At which pressure does the volume per atom of Na4SrTe2F2 (P4/mmm) come to 27.00 Å³, within 0.40 Å³? The question is addressed by calculations with SevenNet-0+D3(BJ), carried out in SevenNet. Calculations are available only at 0, 1, 2 and 4 GPa, so the question can be answered only for these settings.

The first run, at 0 GPa, gives 31.08 Å³. It is known that pressure lowers the volume per atom. With the current value too high, the search therefore continues at 2 GPa, where the result is 25.55 Å³. With the target enclosed by the values at 0 GPa and 2 GPa, a run at the intermediate setting 1 GPa follows. The result is 26.90 Å³. With this value inside the tolerance, no further runs are needed. From interpolation between the runs, a value of exactly 27.00 Å³ is expected at about 0.98 GPa.